**Finding the strain along [0001] under uniaxial stress that gives GaIn5P6 (P3m1) a set transverse strain**

Find, with PET-OMat-S+D3(BJ) in UPET 0.3.1, the strain along [0001] under uniaxial stress that gives GaIn5P6 (P3m1) a transverse strain of 0.38 % within 0.04 %. Runs are possible only at -1.5, -0.75, +0.75 and +1.5 %.

A first run at +1.5 % yields -0.34 %. So far the value is too low, and a crystal that is stretched in one direction usually shrinks across it. This points to +0.75 %, giving -0.17 %. Drawing a straight line through the last two results gives roughly -1.68 %. The closest setting, -1.5 %, yields 0.37 %. This is within the tolerance of the target, so the search ends.